## Search over biaxial strain in the (110) plane for a target Fermi velocity in AlCo (CsCl type)

We look for the biaxial strain in the (110) plane that gives AlCo (CsCl type) a Fermi velocity of 2.988 ×10⁵ m/s, to within 0.004 ×10⁵ m/s, using PBE in CP2K 2026.2. The only settings we can calculate are -0.5, 0, +0.5 and +1 %.

We begin with 0 %, which yields 3.019 ×10⁵ m/s.

Above target, direction unknown. Second run at +0.5 %: 2.990 ×10⁵ m/s. That lies close enough to 2.988 ×10⁵ m/s, and the search ends after two runs.